The goal is to find, among 11 crystals that contain aluminium, one with an effective hole mass of 0.28 mₑ ± 0.03 mₑ. Each candidate is calculated with PBE+D3(BJ) in VASP 6.6.1. Structure relaxation was done earlier, with PBEsol.

The band gap of each candidate is known from earlier calculations:

```
candidate	band gap (eV)
Al4AsP3 (Cm)	1.5
Al3InHg2Te8 (C2)	0.9
AlGa4As4P (I-4m2)	1.0
Li3AlGa2SO5 (P1)	3.2
Al3SbAsP (Pmm2)	0.7
AlBP2 (Pmc2_1)	0.4
Al3As2P (Imm2)	1.4
AlBN2 (Pmc2_1)	4.0
Al6GaBN8 (F-43m)	3.2
AlGa2As3 (P-4m2)	0.8
AlInHgTe4 (I-4)	1.0
```

The choice of candidate follows a trend seen in earlier results for crystals that contain aluminium: a larger band gap mostly comes with a larger effective hole mass. The first candidate is AlGa4As4P, with an effective hole mass of 0.14 mₑ. That is too low, so a crystal with a larger band gap comes next: Al3As2P, with a band gap of 1.4 eV. It gives 0.28 mₑ. With this result, the sought crystal is found and the search is complete.